For Mg3CdO4 (Cm), we seek the pressure that yields a mean nearest-neighbour distance of 2.0546 Å to within 0.0020 Å, by means of SevenNet-l3i5 calculations in SevenNet 0.13.0. The settings considered here are limited to 0, 2, 4 and 6 GPa.

An initial run at 0 GPa yields 2.0765 Å. The present value is too high. Because pressure usually brings the atoms closer together, the appropriate next setting is 2 GPa, and this yields 2.0655 Å. The last two runs, joined by a straight line, indicate a setting of about 4.0 GPa. The nearest available choice is 4 GPa, returning 2.0553 Å. This value meets the target within the tolerance, and no further calculations are required.